Searching among crystals of space group R-3m for a crystal with a chosen volume per atom

This search looks among 11 crystals of space group R-3m for a volume per atom of 32.95 Å³ within 0.90 Å³. Each candidate is calculated in turn with r2SCAN in VASP.

Each candidate comes with a known mean atomic mass, listed here.

```
candidate  mean atomic mass (u)
MnO                        35.5
ScAgTe2                   102.0
Ag2ClF                     67.5
FeAu                      126.4
B6P                        13.7
MoS2                       53.4
ScHO2                      19.5
Pd                        106.4
Pb                        207.2
Te                        127.6
ZnO                        40.7
```

For crystals of space group R-3m, earlier results indicate that volume per atom is mostly larger where mean atomic mass is higher. The search uses this to pick candidates. A first calculation on FeAu yields 15.14 Å³. The value lies below the target. A candidate with a higher mean atomic mass is needed. Pb, at 207.2 u, gives 33.10 Å³. At 33.10 Å³, Pb lies within the tolerance, so the search ends after two runs.